This section determines the number of layers at which the band gap of HfSeS (P-3m1) equals 0.61 eV to within 0.01 eV, using LDA (VWN) calculations in FLEUR. The crystal structures used here had previously been relaxed with PBE+D3(BJ). Runs can be performed at 1, 2, 3 and 4 layers and at no other settings.

At 3 layers, the first calculation yields 0.48 eV. As the result is too low and its dependence on the setting is not yet known, a second run follows at 2 layers, which yields 0.51 eV. The last step went in the right direction but not far enough. The next run, at 1 layer, further along, gives 0.60 eV. This value meets the target of 0.61 eV within the tolerance, and no further run is needed.